Candidates from crystals of three elements for a required effective electron mass

The task is to pick out, from 11 crystals of three elements, a crystal whose effective electron mass is 0.119 mₑ within 0.010 mₑ. Candidates are run one after another with LDA in CP2K 2026.2.

Band gap for each candidate, from earlier calculations:

| candidate | structure | band gap (eV) |
|---|---|---|
| Ca3SbCl3 | Pm-3m | 1.54 |
| Ga3AlAs4 | Cm | 0.63 |
| Al3P2N | I-4m2 | 0.85 |
| Al3Ga4N7 | R3m | 2.61 |
| Mg3ZnS4 | R-3m | 1.48 |
| YInN2 | P-4m2 | 0.58 |
| KAgBr2 | P4/mmm | 0.75 |
| Mg2ZnO3 | I4/mmm | 2.28 |
| TiAl2O5 | Cmcm | 2.98 |
| Ca3Mg3N4 | C2 | 0.80 |
| ZnGa2Se4 | I-4 | 1.38 |

Within crystals of three elements, earlier results suggest that a larger band gap mostly means a larger effective electron mass. Candidates picked with that in mind.

1. First candidate: Mg3ZnS4, effective electron mass 0.301 mₑ.
2. Since the last result is too high, tried ZnGa2Se4 (a smaller band gap, 1.38 eV) and got 0.121 mₑ.

This crystal meets the target of 0.119 mₑ. Search ended after two runs.